Which share of S replaced by Te gives SiS2 (Ibam) a lattice parameter a of 5.85 Å, within 0.06 Å? We answer this with optPBE-vdW calculations in VASP 6.6.1. Here the calculation accepts only a few settings, namely 0, 25, 50, 75 and 100 %.

We start with 50 % and obtain 6.03 Å.

Too high. With only one run we lack a direction, so we calculate at 25 % and find 5.71 Å.

The search ends without a match. Between the neighbouring settings 25 % and 50 % the result crosses 5.85 Å, yet both miss the tolerance. 25 % gives the nearest value, 5.71 Å, and the crossing lies at about 36 % by linear interpolation.